The aim is to identify, among 11 crystals of space group Cmmm that contain nitrogen, a crystal whose density is 5.909 g/cm³ within 0.100 g/cm³. Calculations with LDA in Quantum ESPRESSO 7.5 are performed on one candidate at a time. For all candidates, the mean atomic mass is available beforehand and appears in the table that follows.

<table>
<tr><th>candidate</th><th>mean atomic mass (u)</th></tr>
<tr><td>Ga3InN4</td><td>47.5</td></tr>
<tr><td>ScAlGa2N4</td><td>33.4</td></tr>
<tr><td>ScAlN2</td><td>25.0</td></tr>
<tr><td>Y2ScAlN4</td><td>38.2</td></tr>
<tr><td>Al3InN4</td><td>31.5</td></tr>
<tr><td>ScAlIn2N4</td><td>44.7</td></tr>
<tr><td>ZrTi3N4</td><td>36.4</td></tr>
<tr><td>Nb8C5N</td><td>58.4</td></tr>
<tr><td>Y3InN4</td><td>54.7</td></tr>
<tr><td>Sc3InN4</td><td>38.2</td></tr>
<tr><td>HfTi3N4</td><td>47.3</td></tr>
</table>

In crystals of space group Cmmm that contain nitrogen, a higher mean atomic mass has usually been associated with a higher density. This observation, limited to crystals of space group Cmmm that contain nitrogen, guides the order in which candidates are examined.

1. Starting with Nb8C5N, the calculated density amounts to 8.035 g/cm³.
2. Because this value is above the target, the next calculation concerns ScAlIn2N4, whose mean atomic mass is lower, at 44.7 u. It returns 6.783 g/cm³.
3. A linear estimate based on the last two calculations gives a mean atomic mass of approximately 35.1 u. The search continues with ZrTi3N4, whose mean atomic mass of 36.4 u is the nearest available, and obtains 6.195 g/cm³.
4. A linear estimate from the last two results puts the target near a mean atomic mass of 32.4 u. Of the candidates still available, Al3InN4, at 31.5 u, is closest, and its calculation yields 5.703 g/cm³.
5. Joining the last two results by a straight line indicates a mean atomic mass of roughly 33.6 u for the target. The nearest remaining candidate is ScAlGa2N4 (33.4 u), which gives 5.939 g/cm³.

This crystal thus satisfies the condition of the search, which ends here.